We asked at which thickness of a film with (110) faces the band gap of Al2AsP (Pmn2_1) reaches 1.60 eV, to within 0.04 eV, and answered this with PW91 calculations in VASP. Before these calculations, the structures were relaxed with a different method, r2SCAN. Only the settings 3.4, 6.8, 10.2 and 13.6 Å are accessible in these calculations.

The search begins at 6.8 Å, with a result of 1.76 eV.

The result is too high, but with only one point the direction of change is unknown. A second run at 13.6 Å gives 1.61 eV.

The result falls within the tolerance, which completes the search after two runs.